## Determination of the pressure that gives Al7GaP4N4 (Pm) a specified lattice parameter a

For Al7GaP4N4 (Pm), the pressure is sought at which the lattice parameter a equals 5.893 Å within a tolerance of 0.006 Å. The lattice parameter a is calculated with PBEsol using VASP. Calculations are available only at 0, 2, 4 and 6 GPa.

The search begins at 2 GPa, where the result is 5.968 Å.

So far the result is too high. It is known that pressure usually shortens the lattice parameters. The search therefore moves to 6 GPa, and the result there is 5.890 Å.

The result meets the target of 5.893 Å within the tolerance, so the search stops after two runs.